# Finding the biaxial strain in the (010) plane that gives Si3Ge3N8 (C2) a desired band gap

We want to find the biaxial strain in the (010) plane at which Si3Ge3N8 (C2) has a band gap of 2.51 eV, to within 0.02 eV, using PBE+D3(BJ) calculations in SIESTA. All structures were first relaxed with PBE and then used as they were. Calculations are available only at the following settings: -1.2, 0, +1.2 and +2.4 %.

The search opens with a run at 0 %, which gives 2.79 eV.

The value is too high, and the direction to move is not yet known, so a second run follows at +2.4 %. It yields 2.50 eV.

The result lies within the tolerance of the target value, so no further runs are needed.